The question to be answered is at which pressure the lattice parameter a of Al4Sb2AsP (Pmm2) reaches 4.07 Å, within 0.01 Å. It is answered by calculations with LDA in GPAW. Only a limited set of settings is available for the calculations, namely 0, 2, 4 and 8 GPa.

The search is begun at 0 GPa, where 4.11 Å is found. The next setting is fixed by the observation that pressure usually shortens the lattice parameters. As the present value is too high, the run is made at 2 GPa. It gives 4.07 Å. The required value, 4.07 Å, is reproduced within the tolerance, and the search is concluded.